Calculations with r2SCAN in the unnamed plane-wave code serve to find the share of Te replaced by Se that brings the density of BeCu2GeTe4 (I-4) to 5.37 g/cm³, to within 0.02 g/cm³. Calculations are available only at 0, 25, 50, 75 and 100 %, so the answer must be chosen from these settings.

In the first run, at 50 %, the value obtained is 5.64 g/cm³. This is too high, and one run does not show which way to go, so a second run follows at 75 %. It gives 5.52 g/cm³.

As the previous step helped but did not suffice, the setting is moved on to 100 %. The result is 5.38 g/cm³. The result is within the tolerance, which ends the search after three runs.